Our goal is to find, among 10 crystals of three elements, a crystal with a density of 5.42 g/cm³, to within 0.10 g/cm³. The density is calculated with rev-vdW-DF2 in VASP 6.6.1, one candidate at a time. The table below gives the mean atomic mass of each candidate, which we know in advance.

| candidate | structure | mean atomic mass (u) |
|---|---|---|
| InCuSe2 | I-42d | 84.1 |
| W2TeSe3 | P3m1 | 122.0 |
| NbSiC2 | P6_3mc | 36.3 |
| AlBAs2 | P3m1 | 46.9 |
| FeBi2Se4 | R-3m | 112.8 |
| MoTeO6 | Pmn2_1 | 39.9 |
| CdGeAs2 | I-42d | 83.7 |
| Co2PCl | R3m | 46.1 |
| Zn3CO | R32 | 44.8 |
| B3SbN2 | R32 | 30.4 |

Earlier results for crystals of three elements show that those with a higher mean atomic mass mostly have a higher density, and we use this to guide the choice.

We begin with Co2PCl. The calculation gives 4.62 g/cm³. As the result falls short of the target, AlBAs2, with a higher mean atomic mass of 46.9 u, is calculated next and gives 4.45 g/cm³. AlBAs2 doesn't follow the rule of thumb, since its result lies further from the target. So there is more to it than the mean atomic mass. As the result falls short of the target, InCuSe2, with a higher mean atomic mass of 84.1 u, is calculated next and gives 5.59 g/cm³. A straight line through the two latest results crosses the target at a mean atomic mass of about 78.6 u. So we pick CdGeAs2, with 83.7 u, and get 5.38 g/cm³. So this crystal is the one we wanted, and we are done.